Our aim is to tune the biaxial strain in the (001) plane until the band gap of TaAlPb2O6 (P4/mmm) equals 2.96 eV within 0.01 eV, with every step computed using HSE06@PBE in GPAW 26.7.0. The structures used here were not relaxed with the same method but had been relaxed beforehand with PBE. In answering it, we can draw only on calculations at -1, -0.5, 0, +0.5 and +1 %, the settings at which runs are possible.

We begin at 0 %, where the calculation yields 3.00 eV. The value so far lies above the target. Since one run cannot show the direction to go, we try -1 % next and obtain 3.08 eV. If the last two results are joined by a straight line, the target falls at about +0.50 %. The closest setting on offer is +0.5 %, which gives 2.96 eV. The result is close enough to the target value of 2.96 eV to fall within the tolerance, and the search is complete after three runs.

The following table brings together all of these runs and keeps them in the order in which they were made.

| strain (%) | band gap (eV) |
|---|---|
| 0 | 3.00 |
| -1 | 3.08 |
| 0.5 | 2.96 |